We want to find, among 11 crystals that contain tellurium, a crystal with a density of 5.306 g/cm³, allowing 0.200 g/cm³ either way. The density is calculated one candidate after another with PBEsol in VASP. The table below gives the mean atomic mass of each candidate, which is known in advance.

```json
[
  {"candidate": "V3Te4 (P6_3/m)", "mean atomic mass (u)": 94.75},
  {"candidate": "Mg4CdTe4Se (R-3m)", "mean atomic mass (u)": 79.90},
  {"candidate": "MgHg3Te4 (Pm)", "mean atomic mass (u)": 142.06},
  {"candidate": "Cd5Te4S (Imm2)", "mean atomic mass (u)": 110.45},
  {"candidate": "ZrTeS5 (Amm2)", "mean atomic mass (u)": 54.16},
  {"candidate": "Li6SiTe (Pmmm)", "mean atomic mass (u)": 24.67},
  {"candidate": "MnHgTe2 (Pmmm)", "mean atomic mass (u)": 127.68},
  {"candidate": "B2Te5 (I4/m)", "mean atomic mass (u)": 94.23},
  {"candidate": "Pb2TeS (P3m1)", "mean atomic mass (u)": 143.51},
  {"candidate": "Cd4Hg2Te5Se (P3m1)", "mean atomic mass (u)": 130.65},
  {"candidate": "MgZnCd2Te4 (Pm)", "mean atomic mass (u)": 103.11}
]
```

Among crystals that contain tellurium, earlier results show that a higher mean atomic mass mostly goes with a higher density. This trend helps us decide which candidate to try next.

1. The search opens with B2Te5, whose density is 6.154 g/cm³.
2. This is too high, so we turn to a crystal with a lower mean atomic mass: Mg4CdTe4Se, whose mean atomic mass is 79.90 u. It gives 5.317 g/cm³.

The result meets the condition, so this is the crystal sought, found after two runs.